Target: a band gap of 2.445 eV within 0.100 eV, among 14 crystals of space group P-4m2. Each candidate is calculated in turn with LAK in VASP 6.6.1.

Below are the formation energies of all candidates, as calculated earlier.

```
candidate,formation energy (eV/atom)
NiPd2RuGe2,-0.27
Ga3InP4,-0.53
TaSiC2,0.17
SiGeSn2,0.12
In2PN,-0.17
Ga3InAs4,-0.46
ZrTiSi2O8,-3.19
AlSbAs2,0.01
MoSiC2,0.42
GeSnC2,0.62
SiGe2Sn,0.10
ZnSiP2,-0.38
Ga2PN,-0.38
GaAs3N4,0.71
```

Previous results for crystals of space group P-4m2 mostly pair a higher formation energy with a smaller band gap, and candidates are chosen accordingly. NiPd2RuGe2 first. Its band gap comes out as 0.000 eV. Since the result falls short, the next pick has a lower formation energy: ZrTiSi2O8 at -3.19 eV/atom, yielding 4.538 eV. The result is too high, which points to a higher formation energy. The next candidate is therefore Ga3InP4, with a formation energy of -0.53 eV/atom, and it gives 2.043 eV. After three runs, the search stops without a result. Its rule and the values found so far call for a formation energy between -3.19 eV/atom and -0.53 eV/atom, and no candidate left to try lies in that range. The closest value, 2.043 eV, belongs to Ga3InP4.